Target: a band gap of 1.134 eV for In8TeSe6S (Cm), within 0.030 eV. Setting to vary: biaxial strain in the (100) plane. Each value is calculated with r2SCAN+D3(BJ) in VASP. Runs are possible only at -1.6, -0.8, 0, +0.8 and +1.6 %.

The search begins at -0.8 %, where the value is 0.989 eV. The result lies below the target. To see which way to move, we run at +0.8 %. The value there is 0.681 eV. A straight line through the last two runs reaches the target at about -1.55 %. The nearest available setting is -1.6 %. It gives 1.144 eV. This is within the tolerance. The search ends after three runs.

The table lists all runs described above, in the order they were made.

\begin{tabular}{lr}
\hline
strain (\%) & band gap (eV) \\
\hline
-0.8 & 0.989 \\
0.8 & 0.681 \\
-1.6 & 1.144 \\
\hline
\end{tabular}